Screening crystals of four elements for a given formation energy

Which of these 11 crystals of four elements comes to a formation energy of -0.51 eV/atom, within 0.09 eV/atom? Each is calculated in turn with PBEsol using VASP. For every candidate, the mean atomic mass is known in advance:

| candidate | structure | mean atomic mass (u) |
|---|---|---|
| HfNb2Pb3O9 | Cmmm | 75 |
| RbMgCuF4 | P4/mmm | 36 |
| ZrTaNb4N6 | P3m1 | 61 |
| Cs2AgAsCl6 | Fm-3m | 66 |
| GaIn4BN6 | P3 | 52 |
| LaCeCu2Sn2 | P-3m1 | 107 |
| TiTa2MoC2 | P3m1 | 88 |
| AlGa2Sb2P | I-4m2 | 73 |
| Ge3SnTe2Se2 | Pmmm | 94 |
| Ce2YScO6 | P3m1 | 51 |
| Y2PCl2F | Pmmm | 50 |

Earlier results for crystals of four elements show that those with a higher mean atomic mass mostly have a higher formation energy. This guides the choice among the candidates. Starting with Ge3SnTe2Se2, we obtain a formation energy of -0.17 eV/atom. This is too high, so a crystal with a lower mean atomic mass is next: TiTa2MoC2, with 88 u. It gives -0.56 eV/atom. With a value this close to the target of -0.51 eV/atom, this crystal is the answer, found after two runs.